The task is to find, among 11 crystals that contain carbon, one whose mean nearest-neighbour distance equals 2.21 Å to within 0.02 Å. Candidates are calculated one after another with SevenNet-0, using SevenNet.

For each candidate, the mean atomic mass is available in advance, as shown here.

\begin{tabular}{lrr}
\hline
candidate & structure & mean atomic mass (u) \\
\hline
ZrHf2CN2 & C2 & 81 \\
WMoC2 & Pmm2 & 76 \\
Ti4Cr2CN & P-3m1 & 40 \\
KSrCO3F & P-6m2 & 29 \\
Gd3ZnC & Pm-3m & 110 \\
Si4GeSn2C5 & P3m1 & 40 \\
TiC & P6\_3mc & 30 \\
TiNbAlC & P-6m2 & 45 \\
TiTaC2 & R3m & 63 \\
Sc2Al2GeC2 & R3m & 34 \\
CeB2C2 & P4/mbm & 37 \\
\hline
\end{tabular}

Among crystals that contain carbon, previous calculations indicate that a higher mean atomic mass usually goes with a larger mean nearest-neighbour distance. This trend informs which candidate to examine next. For CeB2C2, the first crystal examined, the result is 1.77 Å. The last result lies below the target, which points to a crystal with a higher mean atomic mass. ZrHf2CN2, at 81 u, produces 2.27 Å. The target should lie near a mean atomic mass of 76 u, by a straight line through the last two results. WMoC2 has 76 u, the nearest value left. The calculation gives 2.20 Å. That matches the target of 2.21 Å, so this crystal is the one being looked for.